We look for the share of In replaced by Al at which In2HgSe4 (I-4) has a density of 5.715 g/cm³, within 0.030 g/cm³, and run PET-OMAD-S calculations in UPET to find it. The data set contains runs at 0, 25, 50, 75 and 100 % only.

At 50 %, the first calculation yields 5.768 g/cm³. That is too high, and one run does not show which way to go, so a second run follows at 0 %. It gives 6.272 g/cm³. The direction is wrong. A run on the opposite side, at 100 %, gives 5.351 g/cm³. The target lies between the results at 50 % and 100 %, so the next run goes to 75 %, between them. It gives 5.632 g/cm³. The search ends without a match. The target of 5.715 g/cm³ lies between the results for the neighbouring settings 50 % and 75 %, yet both miss the tolerance. Of the two, 50 % comes closest with 5.768 g/cm³. Linear interpolation puts the target at roughly 60 %.

Here, in chronological order, are all the runs covered above.

```
share replaced (%),density (g/cm³)
50,5.768
0,6.272
100,5.351
75,5.632
```